For RbF (rock salt), we vary the pressure until the minimum direct gap matches 6.21 eV to within 0.02 eV, calculated with PBE in Elk. Before the calculations, each crystal structure was relaxed with PBEsol. No setting other than 0, 1, 2 and 3 GPa can be sampled.

We start at 0 GPa and obtain 5.89 eV.

The first run used a setting at one end of the available range and gave a value below the target, so only settings on one side remain. The next run, at 1 GPa, gives 6.06 eV.

The last two results, joined by a straight line, meet the target at roughly 1.9 GPa. At 2 GPa, the nearest setting, the calculation yields 6.21 eV.

This lies within the tolerance, and the search ends after three runs.